Which of these 16 crystals with the half-Heusler structure has a Young's modulus of 124.27 GPa, within 8.00 GPa? We calculate the Young's modulus one candidate at a time with PBEsol in GPAW. Here is the formation energy of every candidate, as found in earlier calculations.

| candidate | formation energy (eV/atom) |
|---|---|
| HfNiSi | -0.845 |
| LiZnP | -0.546 |
| VRuSi | -0.239 |
| NiCuSi | -0.128 |
| ZrCoAs | -0.943 |
| NbFeSb | -0.424 |
| NaZnP | -0.230 |
| LiCdBi | -0.261 |
| MgCuSn | -0.211 |
| KAlSi | 0.353 |
| LuPdSb | -1.079 |
| HfNiSn | -0.697 |
| CoMoSi | -0.252 |
| InNiBi | -0.064 |
| ZnCuP | -0.097 |
| MgAuSn | -0.492 |

For crystals with the half-Heusler structure, past results suggest that a lower Young's modulus usually comes with a higher formation energy. We pick candidates with that in mind.

1. The first candidate is LiCdBi, and it gives 46.79 GPa.
2. Too low. Going to a lower formation energy, we tried HfNiSn (-0.697 eV/atom) and got 212.32 GPa.
3. A linear estimate from the last two results points to a formation energy near -0.465 eV/atom. The nearest remaining candidate is MgAuSn (-0.492 eV/atom), which gives 81.31 GPa.
4. From the last two points, a straight line suggests a formation energy of about -0.559 eV/atom. We picked LiZnP, the closest remaining candidate at -0.546 eV/atom, and got 132.00 GPa.

So this is the crystal we were looking for, and the search ends after four runs.